The aim is the pressure that brings the band gap of BaTiSO2 (P4/mmm) to 0.455 eV, within 0.005 eV. Calculations with PBEsol in Quantum ESPRESSO answer this. Runs exist for 0, 2.5, 5 and 7.5 GPa and for no other setting.

Starting at 0 GPa, the result is 0.522 eV. With the first run at an end of the range and its value too high, the remaining candidates all lie on one side. 5 GPa comes next and yields 0.456 eV. This is within tolerance of the target, and the search ends.